The goal here is to find the pressure at which B2PN (P-6m2) has a lattice parameter a of 2.9177 Å, within 0.0008 Å. We answer this with LDA, using SIESTA 5.4.2. Calculations are available at 0, 1, 2 and 4 GPa and at no other settings.

The first run, at 4 GPa, gives 2.9014 Å.
We know that pressure usually shortens the lattice parameters. With the current value too low, this points to 1 GPa as the next setting, which gives 2.9132 Å.
Following a straight line through the last two points, the target should lie near -0.1 GPa. So the next run is at 0 GPa, the closest setting, and gives 2.9177 Å.
That is close enough to 2.9177 Å, and no further runs are needed.

For reference, the following table collects every run from this section in the order they were made.

| pressure (GPa) | a (Å) |
|---|---|
| 4 | 2.9014 |
| 1 | 2.9132 |
| 0 | 2.9177 |